Among 13 crystals that contain nitrogen, a crystal with a band gap of 1.0 eV ± 0.1 eV is sought. Candidates are calculated one by one with SCAN in VASP. All structures had been relaxed with PBEsol before these calculations. The following table gives the mean atomic mass, known beforehand, for every candidate.

```
candidate            mean atomic mass (u)
LiNO3 (R-3c)                           14
YSc3AlInN6 (Pmm2)                      37
ScInN2 (P4/mmm)                        47
ZrHfCN (P2/m)                          74
Zr2HfNb2C2N3 (Imm2)                    61
ScAl7N8 (Cm)                           22
Al2PN (P3m1)                           25
ScN (rock salt)                        29
Al3InN4 (I4/mmm)                       31
GaSb4N5 (R3m)                          63
YScAlN3 (P3m1)                         34
Ti4CN (I-4m2)                          36
WMoN2 (P6_3/mmc)                       77
```

For crystals that contain nitrogen, earlier results indicate that the band gap is mostly smaller when the mean atomic mass is higher. This is used to select candidates.

The search begins with WMoN2, for which the calculated band gap is 0.0 eV. The result is too low. GaSb4N5, with a lower mean atomic mass of 63 u, follows and gives 0.4 eV. Since the result falls short of the target, the search turns to Zr2HfNb2C2N3, whose mean atomic mass is lower, at 61 u. Its result is 0.0 eV. With Zr2HfNb2C2N3 the result moved away from the target. The dependence on mean atomic mass is only approximate, and further candidates are tried. Since the result falls short of the target, the search turns to ScInN2, whose mean atomic mass is lower, at 47 u. Its result is 1.0 eV. ScInN2 gives 1.0 eV and so meets the target.